Among 10 crystals that contain germanium, we look for a mean nearest-neighbour distance of 2.35 Å, within 0.03 Å. One candidate at a time, LAK calculations in VASP give the mean nearest-neighbour distance.

The table lists the mean atomic mass of each candidate, which is already known.

```
candidate         mean atomic mass (u)
Hf2SiGeO8 (Imm2)                 48.81
IrRuSiGe (P4mm)                  98.50
GeSnSe4 (Cmmm)                   84.54
CdGeP2 (I-42d)                   61.75
W4Si5Ge3 (Cm)                    91.14
WSiGe (Cmcm)                     94.85
Ge3N4 (Fd-3m)                    39.13
CoNiSiGe (Pmm2)                  54.59
ZrHfGe2O6 (Pmm2)                 51.10
SiGeSn2 (P3m1)                   84.53
```

Among crystals that contain germanium, a higher mean atomic mass mostly goes with a larger mean nearest-neighbour distance, according to earlier results. This guides which candidate we try. We start with GeSnSe4, which gives 2.60 Å. Since the value is too high, we try CdGeP2, which has a lower mean atomic mass (61.75 u). It gives 2.43 Å. A straight line through the last two results puts the target at a mean atomic mass of about 51.03 u. Of the crystals left, ZrHfGe2O6 comes nearest, with 51.10 u. It gives 2.05 Å. From the last two points, a straight line gave about 59.51 u for the mean atomic mass at the target. CoNiSiGe, with 54.59 u, was nearest among those left and gave 2.37 Å. The search therefore ends with this crystal as the one we are looking for.